Here we have 12 films with (11-20) faces, and we want the one whose ionisation energy is 5.565 eV, within 0.080 eV. We'll compute ionisation energy candidate by candidate with PBE+D3(BJ) in SIESTA. All structures had already been relaxed with PBE before these calculations. Here is the band gap of each candidate, from earlier calculations:

| candidate | crystal structure | film | band gap (eV) |
|---|---|---|---|
| AlGa2B2P5(11-20) | R3m | 7.2 Å | 0.96 |
| BeCdTeSe(11-20) | P3m1 | 10.4 Å | 1.83 |
| Cd5Se2S3(11-20) | R3m | 8.5 Å | 1.71 |
| Al3GaAs3P(11-20) | R3m | 10.0 Å | 0.87 |
| GaInAs2(11-20) | R3m | 10.6 Å | 0.82 |
| SrMg2N2(11-20) | P-3m1 | 3.6 Å | 0.68 |
| LaAgO2(11-20) | P6_3/mmc | 9.6 Å | 2.39 |
| ZnCdTe2(11-20) | P3m1 | 6.8 Å | 2.15 |
| MgHgTeSe(11-20) | R3m | 9.0 Å | 1.64 |
| In4SbAs3(11-20) | P3m1 | 11.1 Å | 0.68 |
| Zn2SeS(11-20) | P3m1 | 7.9 Å | 2.63 |
| Al2Ga3As5(11-20) | R3m | 4.1 Å | 1.81 |

So to pick the next candidate, we lean on what earlier results show for films with (11-20) faces: those with a larger band gap mostly have a higher ionisation energy.

The first candidate is Al2Ga3As5(11-20), which gives 5.263 eV.

This is too low. A crystal with a larger band gap is next. This is BeCdTeSe(11-20), with a band gap of 1.83 eV. It gives 5.549 eV.

So BeCdTeSe(11-20) is our crystal, with 5.549 eV. That took two runs.